At which shear strain between [110] and [001] does the band gap of BeTe (zinc blende) come to 1.387 eV, within 0.020 eV? Calculations with PBEsol in Quantum ESPRESSO 7.5 are used to answer this. Only the following settings can be computed: 0, +2.25, +4.5 and +6.75 %.

The search begins at 0 %, which gives 1.786 eV. The first run used the setting at one end of the range. Its value was too high. Only settings on one side are left, so +4.5 % is next. It gives 1.540 eV.

The last two runs define a straight line that meets the target at about +7.3 %. Running at the nearest available setting, +6.75 %, gives 1.384 eV. The value falls inside the tolerance, which ends the search.